**Finding the pressure that gives VC (rock salt) the wanted density**

This entry tracks the search for the pressure that brings the density of VC (rock salt) to 5.83 g/cm³, within 0.01 g/cm³, using PBE calculations in CP2K 2026.2. Runs exist for 0, 3, 6 and 12 GPa and for no other settings.

A first calculation at 12 GPa comes out at 6.04 g/cm³. The value so far is too high. Since pressure raises the density, the next setting to try is 6 GPa, which gives 5.94 g/cm³. A straight line through the last two runs reaches the target at about -0.6 GPa. The nearest available setting is 0 GPa, which gives 5.83 g/cm³. That result is within the tolerance, which ends the search.